# Crystals that contain barium with a given band gap

The search seeks, among 17 crystals that contain barium, one with a band gap of 1.28 eV to within 0.10 eV, calculating each candidate in turn with LDA in GPAW. Structural relaxation preceded the calculations and was done with PBEsol.

Known values of mean atomic mass for the candidates are as follows.

```
candidate            structure  mean atomic mass (u)
BaGeO3                  P6_3mc                  51.6
Ba2ScBiO6               P4/mmm                  62.5
BaGe                      Cmcm                 105.0
BaPb                      Cmcm                 172.3
BaCuSeF                 P4/nmm                  74.7
BaSrHf2O6               P4/mmm                  67.8
BaZrO3        cubic perovskite                  55.3
BaNiTeS                   Pmm2                  88.9
BaPbS2                    R-3m                 102.2
BaTiAl2O6                  R32                  33.5
BaSrPI                     R3m                  95.7
BaTiO3                P6_3/mmc                  46.6
BaCa2Bi2                Cmc2_1                 127.1
BaSb2O6                  P-31m                  53.0
Ba3Nb4Pb3S16              C2/m                  73.8
Ba2LaTaO6                 C2/m                  69.1
BaPd2As2                P4/mmm                 100.0
```

Among crystals that contain barium, a higher mean atomic mass has mostly gone with a smaller band gap in earlier results. The choice of candidates follows this rule. The first calculation, of BaPb, yields 0.00 eV. To raise the result, BaCa2Bi2, with a lower mean atomic mass of 127.1 u, is calculated next: 0.00 eV. Too low, so the search turns to a lower mean atomic mass, choosing BaSrPI (95.7 u), which gives 1.27 eV. This meets the target of 1.28 eV within the tolerance, so the crystal is the one looked for.